At what shear strain between [001] and [110] does the band gap of Li2O (antifluorite) come to 5.724 eV, within 0.007 eV? This is settled by calculations with the unnamed plane-wave code using r2SCAN. It should be kept in mind that the available settings are limited to 0, +2.25, +4.5 and +6.75 %.

The first run, at 0 %, gives 5.767 eV. A value that is too high at the very end of the range leaves only the settings on one side to be tried, and the search accordingly moved to +2.25 %, where the result was 5.736 eV. Since the change so far is in the right sense but too small, the calculation is repeated further along at +6.75 % and yields 5.667 eV. The target lies between the results at +2.25 % and +6.75 %, so the next run is made at +4.5 %, in between, and gives 5.703 eV. The search ended without a suitable setting. The target of 5.724 eV lies between the results for +2.25 % and +4.5 %, which are neighbours among the available settings, but neither falls within the tolerance. The closer of the two is +2.25 %, with 5.736 eV, and a straight line between the two results reaches the target at about +3.1 %.